Search for the pressure at which ZrHf2Cr3N6 (Amm2) reaches a set lattice parameter b

At which pressure does the lattice parameter b of ZrHf2Cr3N6 (Amm2) come to 4.3113 Å, within 0.0020 Å? I settle this with SevenNet-0 calculations in SevenNet. The protocol allows runs at 0, 4, 8 and 12 GPa and at no other settings.

At 0 GPa, the first calculation yields 4.3425 Å. The last run left the value too high. Given that pressure usually shortens the lattice parameters, the next setting should be 8 GPa. With it I get 4.3120 Å. With this the target is met, and I close the search after two runs.